# Finding the pressure that gives HfTiPb2O6 (P4/mmm) the wanted lattice parameter c

We want to find the pressure at which HfTiPb2O6 (P4/mmm) has a lattice parameter c of 8.0279 Å, give or take 0.0060 Å. To find it, we run PBE in GPAW. We can only run the calculation at a fixed set of settings, namely 0, 2, 4 and 8 GPa.

The first run, at 2 GPa, gives 8.0555 Å. The current value is too high. It is known that pressure usually shortens the lattice parameters. Following that, the next setting is 4 GPa, with a result of 8.0267 Å. This is close enough to the target of 8.0279 Å, and we can stop. If we interpolate between the runs, exactly 8.0279 Å would come at about 3.92 GPa.